Adjusting pressure to reach a set volume per atom for BeAl (WC type)

At which pressure does the volume per atom of BeAl (WC type) reach 12.3 Å³, within 0.1 Å³? This is answered with LDA calculations in Quantum ESPRESSO 7.5. Calculations can be carried out only at the following settings: 0, 4, 8, 12 and 16 GPa.

Starting at 12 GPa, the result is 11.1 Å³. Because pressure lowers the volume per atom, a value that is too low indicates which side to search next. The choice is 8 GPa, giving 11.4 Å³.

A straight line through the last two runs reaches the target at about −4.0 GPa. The nearest available setting is 0 GPa, which gives 12.3 Å³. That result lies within the tolerance, so the search stops here after three runs.